For In3SbAs2 (I-4m2), at which share of In replaced by Al does the lattice parameter b come to 6.2525 Å within 0.0200 Å? This is settled by PBEsol calculations in VASP. Only 0, 16.7, 66.7, 83.3 and 100 % are on offer as run settings.

A first calculation at 100 % comes out at 5.8464 Å. As the opening run used the end-most setting and the result was too low, the search can only go one way from here. 66.7 % gave 5.9725 Å. The change was in the right direction but too small, so 16.7 %, further along, is tried next. It gives 6.1661 Å. That step helped but fell short, and the next run goes on to 0 %. Result: 6.2393 Å. That is near enough to 6.2525 Å. Search finished after four runs.